We seek the pressure that brings the lattice parameter c of Hf2WMo3N6 (P3m1) to 17.209 Å. The tolerance is 0.004 Å. Calculations use MACE-MPA-0 in MACE 0.3.16. Calculations are available only at 0, 1.5, 3, 4.5 and 6 GPa.

A first run at 0 GPa yields 17.254 Å.

The value so far is too high. Since pressure usually shortens the lattice parameters, the next run uses 1.5 GPa. It gives 17.235 Å.

The last two runs suggest, by a straight line, about 3.6 GPa. The closest setting we can use is 3 GPa. It yields 17.217 Å.

The direction is right. The step was not large enough, so we continue to 4.5 GPa. It gives 17.199 Å.

Between the neighbouring settings 3 GPa and 4.5 GPa, the result passes through the target of 17.209 Å. Neither setting is within the tolerance. The nearest result is 17.217 Å at 3 GPa. By linear interpolation, the target would be reached at about 3.7 GPa.

The table below lists all runs in the order in which they were made.

| pressure (GPa) | c (Å) |
|---|---|
| 0 | 17.254 |
| 1.5 | 17.235 |
| 3 | 17.217 |
| 4.5 | 17.199 |